This memo describes a search among 9 films that contain germanium for one with an ionisation energy of 7.6 eV, within 0.1 eV. Candidates are calculated one by one with revPBE in SIESTA 5.4.2. Prior to these calculations, all structures were relaxed with PBEsol.

Earlier calculations provide the band gap for each candidate. These values are given in the following table.

```
candidate        crystal structure              film  band gap (eV)
Si4GeC3(010)                    Cm             6.4 Å          0.639
CdGeP2(110)                  I-42d            10.1 Å          0.977
GeTe(11-20)                    R3m            12.5 Å          0.631
TiGe2O6(001)                    C2            11.6 Å          3.484
Si2Ge3Sn(11-20)               P3m1   6.1 Å, H-capped          1.645
Si3Ge(010)                      Cc  10.0 Å, H-capped          0.230
ZnBeGeSnP4(100)                I-4             8.1 Å          0.758
SiGeO4(001)                P-42_1m            11.2 Å          0.896
Si2GeC(100)                 Pmn2_1            10.1 Å          0.298
```

Earlier results for films that contain germanium show that those with a larger band gap mostly have a higher ionisation energy. This guides the choice of the next candidate. Starting with Si3Ge(010), the calculation yields an ionisation energy of 4.1 eV. The result lies below the target, so TiGe2O6(001) is taken next because of its larger band gap of 3.484 eV. It gives 8.1 eV. To lower the result, the next crystal has a smaller band gap: Si2Ge3Sn(11-20), at 1.645 eV. Its calculation gives 4.6 eV. Outcome: the target of 7.6 eV was not reached. Taken together with the guiding rule, the results so far place the wanted band gap between 1.645 eV and 3.484 eV. No candidate not yet tried has a value in that interval, and the search has accordingly been stopped. The closest value obtained was 8.1 eV, for TiGe2O6(001).